For GaIn3Se4 (P3m1), the minimum direct gap is to be brought to 0.79 eV, within 0.03 eV, by choosing the biaxial strain in the (0001) plane. Calculations with HSE06@PBE in GPAW 26.7.0 at different settings settle the question. Before these calculations, the structures were relaxed with PBE+D3(BJ), which is not the method used for the values themselves. Here the available settings are -2, -1, 0 and +1 %, and results exist for no others.

The search opens with a run at 0 %, which gives 0.99 eV. Since the result is too high and a single point gives no direction, a second run at -1 % is needed. It yields 1.19 eV. Taking the last two runs as points on a straight line puts the target at roughly +1.0 %. Running at +1 %, as near to that as the settings allow, gives 0.77 eV. At +1 % we obtain 0.77 eV, close enough to 0.79 eV, so the search is complete after three runs.